To find which of 12 crystals that contain rhenium reaches a formation energy of -0.79 eV/atom within 0.03 eV/atom, we ran PBE+D3(BJ) calculations in GPAW 26.7.0, one candidate at a time.

The table below lists the mean nearest-neighbour distance of each candidate, taken from earlier calculations.

```json
[
  {"candidate": "ReMoSe4", "structure": "P-3m1", "mean nearest-neighbour distance (Å)": 2.521},
  {"candidate": "TaReS4", "structure": "Pm", "mean nearest-neighbour distance (Å)": 2.401},
  {"candidate": "ReWMo2S8", "structure": "P3m1", "mean nearest-neighbour distance (Å)": 2.400},
  {"candidate": "Re2Mo2TeSe5S2", "structure": "P3m1", "mean nearest-neighbour distance (Å)": 2.495},
  {"candidate": "NbVReWS8", "structure": "Pmm2", "mean nearest-neighbour distance (Å)": 2.383},
  {"candidate": "HfReSe2S2", "structure": "P3m1", "mean nearest-neighbour distance (Å)": 2.511},
  {"candidate": "ReW2MoS8", "structure": "P-6m2", "mean nearest-neighbour distance (Å)": 2.402},
  {"candidate": "TaReSe2S2", "structure": "P3m1", "mean nearest-neighbour distance (Å)": 2.468},
  {"candidate": "NbReWS6", "structure": "Cm", "mean nearest-neighbour distance (Å)": 2.400},
  {"candidate": "Re3SnSe2S6", "structure": "Pm", "mean nearest-neighbour distance (Å)": 2.423},
  {"candidate": "Ti2Re2SeS7", "structure": "P3m1", "mean nearest-neighbour distance (Å)": 2.412},
  {"candidate": "ReMoTe4", "structure": "P-3m1", "mean nearest-neighbour distance (Å)": 2.699}
]
```

Among crystals that contain rhenium, a larger mean nearest-neighbour distance had mostly gone with a higher formation energy in earlier results, and we chose candidates accordingly. We started with Re2Mo2TeSe5S2, which gave -0.41 eV/atom. This was too high, so a crystal with a smaller mean nearest-neighbour distance came next: NbVReWS8, whose mean nearest-neighbour distance is 2.383 Å. It gave -0.91 eV/atom. From a linear estimate through the last two results, the target lay near a mean nearest-neighbour distance of 2.410 Å. Of the candidates left, Ti2Re2SeS7 came closest with 2.412 Å. It gave -0.81 eV/atom. It was within the tolerance, so this crystal was the one sought and the search stopped.